For HfSiO4 (I4_1/amd), the question is which biaxial strain in the (001) plane brings the minimum direct gap to 5.679 eV, within 0.010 eV. Runs with PBEsol in SIESTA 5.4.2 settle it. Before these calculations were made, the structures were relaxed with HSE06, a different method. We are restricted to the settings -1, -0.5, 0, +0.5 and +1 %, since these are the only ones for which calculations can be run.

Starting at +0.5 %, we find 5.558 eV.

Too low, then. To learn which way the value moves, a second run is made at 0 %, yielding 5.620 eV.

Drawing a straight line through the last two results, we expect the target at about -0.48 %. The closest setting we can use is -0.5 %. It gives 5.684 eV.

The run at -0.5 %, giving 5.684 eV, meets the target of 5.679 eV. In all, three runs were needed.

Taken together, the runs just described form the sequence shown in the table below.

```
strain (%),minimum direct gap (eV)
0.5,5.558
0,5.620
-0.5,5.684
```